Selecting among crystals of space group P-43m by maximum zone-centre phonon frequency without LO shift

Among 12 crystals of space group P-43m, we searched for one with a maximum zone-centre phonon frequency without LO shift of 703.71 cm⁻¹, within 20.00 cm⁻¹, calculating the maximum zone-centre phonon frequency without LO shift with PBEsol in VASP 6.6.1 for one candidate at a time. The following table lists the candidates together with their bulk modulus, taken from earlier calculations.

| candidate | bulk modulus (GPa) |
|---|---|
| Si3Sb4 | 49 |
| SiSn3C4 | 154 |
| In4Sb3P | 48 |
| Cu3SbTe4 | 53 |
| In4Sb3As | 46 |
| ScAl3N4 | 184 |
| Mg3Ag2Te4 | 41 |
| Al3BN4 | 232 |
| Zn3BeTe4 | 53 |
| In4Sb3N | 54 |
| TaAu3S4 | 41 |
| K4TiSe4 | 18 |

The selection relied on a trend observed earlier for crystals of space group P-43m: where the bulk modulus was higher, the maximum zone-centre phonon frequency without LO shift was mostly higher as well.

The first candidate was Mg3Ag2Te4, with a calculated maximum zone-centre phonon frequency without LO shift of 255.71 cm⁻¹. This result was too low, so a crystal with a higher bulk modulus was taken next: ScAl3N4, with 184 GPa, gave 708.02 cm⁻¹. This crystal was therefore identified as the one sought, and the search ended after two runs.